## Searching crystals of space group R3 that contain oxygen for a target mean nearest-neighbour distance

One candidate at a time, r2SCAN calculations in the unnamed code give the mean nearest-neighbour distance of 11 crystals of space group R3 that contain oxygen, with the aim of reaching 1.915 Å within 0.005 Å.

The following table lists the candidates and their mean atomic masses, which are already known.

```
candidate       mean atomic mass (u)
ScAl2GaO6                      26.46
MgZnGeSnO6                     37.70
Cd2SiSnO6                      46.76
HfTiGaCuO6                     45.56
HfTiAlCuO6                     41.29
HfTiInCuO6                     50.07
ZnCuGe2O6                      37.02
TaNbAg2O6                      58.56
SnSb2O6                        50.91
Ti2CdGeO6                      37.68
Lu3ScAl2Ga2O12                 47.76
```

Earlier results for crystals of space group R3 that contain oxygen show that those with a higher mean atomic mass mostly have a larger mean nearest-neighbour distance. This guides the choice of the next candidate.

For the first candidate, ZnCuGe2O6, the calculated mean nearest-neighbour distance is 1.896 Å. This is below the target, and HfTiAlCuO6 is chosen next for its higher mean atomic mass of 41.29 u. It yields 1.918 Å. The search ends here, as this crystal is the one that was looked for.